**Finding the right net spin moment per atom among films with (110) faces that contain copper**

This section looks for a crystal among 9 films with (110) faces that contain copper whose net spin moment per atom is 0.122 μB, give or take 0.030 μB. Candidates are calculated one by one with PBE in Quantum ESPRESSO. Each candidate's mean nearest-neighbour distance has been calculated before, and the values are gathered here.

| candidate | crystal structure | film | mean nearest-neighbour distance (Å) |
|---|---|---|---|
| MnAl2Cu(110) | P4/mmm | 6.0 Å | 2.58 |
| NiCu(110) | CsCl type | 10.0 Å | 2.43 |
| CoNiCuIr(110) | Pmm2 | 4.2 Å | 2.49 |
| MnAlCoCu(110) | P4mm | 6.3 Å | 2.47 |
| FeCu3(110) | P4/mmm | 5.4 Å | 2.51 |
| Na6Cu2HgO6(110) | – | 7 Å, Cu at the surface | 2.07 |
| CoNi2Cu3(110) | Pmmm | 4.1 Å | 2.44 |
| ZrTiCu2(110) | P4/mmm | 4.4 Å | 2.55 |
| TiCoCu2(110) | Pmmm | 6.5 Å | 2.42 |

Looking at earlier results for films with (110) faces that contain copper, a larger mean nearest-neighbour distance usually comes with a larger net spin moment per atom. The search makes use of this.

First up is CoNiCuIr(110), which gives 0.774 μB. That is too high, so we turn to a crystal with a smaller mean nearest-neighbour distance: Na6Cu2HgO6(110), whose mean nearest-neighbour distance is 2.07 Å. It gives 0.133 μB. So this crystal is the one sought, found in two runs.